Searching crystals that contain hafnium for a chosen band gap

Which of 11 crystals that contain hafnium had a band gap of 5.96 eV, within 0.10 eV? The band gap was calculated for one candidate at a time with HSE06 in VASP 6.6.1. The structures used here had first been relaxed with r2SCAN.

The mean atomic mass was already known for every candidate, as the table below lists.

| candidate | mean atomic mass (u) |
|---|---|
| ZrHfN2O (I4mm) | 62.75 |
| HfSi2GeO8 (P3m1) | 36.27 |
| Ba3HfTi2O9 (Amm2) | 55.35 |
| Zr3HfSe8 (C222) | 90.33 |
| ZrHf2TiO8 (Immm) | 52.01 |
| HfSnO4 (R-3m) | 60.20 |
| HfTiGe2O6 (Fm-3m) | 46.76 |
| BaSrZrHfO6 (C2/c) | 59.07 |
| HfO2 (fluorite) | 70.16 |
| HfSiO4 (P-3m1) | 45.10 |
| HfSiO4 (I4_1md) | 45.10 |

This rule held for crystals that contain hafnium in earlier results: those with a higher mean atomic mass mostly had a smaller band gap. It shaped the order of the search. HfSnO4 was calculated first. Its band gap came to 3.79 eV. The result fell short, so a crystal with a lower mean atomic mass came next. HfSi2GeO8, at 36.27 u, gave 5.90 eV. The calculation for HfSi2GeO8 gave 5.90 eV, within the tolerance, so the search ended there after two runs.